For GaSb (zinc blende), runs with r2SCAN in the unnamed code search for the uniaxial strain along z that brings the band gap to 0.46 eV, within 0.01 eV. Runs are possible only at -1.25, -0.3, 0 and +1.39 %.

The search begins at 0 %, with a result of 0.41 eV. Since the value is too low and a single run cannot tell the direction, -0.3 % is tried next, giving 0.42 eV.

Drawing a straight line through the last two points puts the target near -1.50 %, so -1.25 % comes next and gives 0.46 eV. The target of 0.46 eV is met within the tolerance, and the search is complete after three runs.